**Screening bismuth-doped crystals that contain sulfur for a target maximum gap near the Fermi level**

This search looks among 9 bismuth-doped crystals that contain sulfur for a maximum gap near the Fermi level of 0.41 eV within 0.03 eV. Candidates are taken one by one, and each is calculated with r2SCAN+rVV10 in VASP 6.6.1.

From earlier calculations we already know the distance to the site's neighbours of every candidate, as the following table shows.

| candidate | crystal structure | defect | mean distance to neighbours (Å) |
|---|---|---|---|
| Ga2SeS | P-6m2 | Bi-doped, cell of 32 atoms | 2.6746 |
| TiSn2S6 | C2/m | Bi-doped, cell of 27 atoms | 2.6867 |
| GeSb2Te3S | R3m | Bi-doped, cell of 28 atoms | 2.9887 |
| GeSnTeS | R3m | Bi-doped, cell of 28 atoms | 3.0275 |
| Al4TeSe2S | P3m1 | Bi-doped, cell of 32 atoms | 2.6756 |
| HfTiS4 | P-3m1 | Bi-doped, cell of 24 atoms | 2.9662 |
| Ge3SnSe3S | Pm | Bi-doped, cell of 32 atoms | 2.7848 |
| HfSnS4 | P-3m1 | Bi-doped, cell of 24 atoms | 2.6810 |
| Hf2TiS6 | C2/m | Bi-doped, cell of 36 atoms | 2.7367 |

The choice is guided by earlier results for bismuth-doped crystals that contain sulfur, in which a larger distance to the site's neighbours mostly goes with a smaller maximum gap near the Fermi level.

Starting with Bi-doped GeSb2Te3S, we obtain 0.31 eV.

This is too low, so we move to a crystal with a smaller distance to the site's neighbours: Bi-doped HfTiS4, with 2.9662 Å. It gives 0.32 eV.

A linear estimate from the last two results places the target near a distance to the site's neighbours of 2.7637 Å. The nearest remaining candidate is Bi-doped Ge3SnSe3S (2.7848 Å), which yields 0.74 eV.

After three runs, we stop the search without having found the crystal we were looking for. The rule we followed, together with the values obtained so far, places the wanted distance to the site's neighbours between 2.7848 Å and 2.9662 Å. No candidate left on the list lies in that interval. The nearest value we obtained was 0.32 eV, for Bi-doped HfTiS4.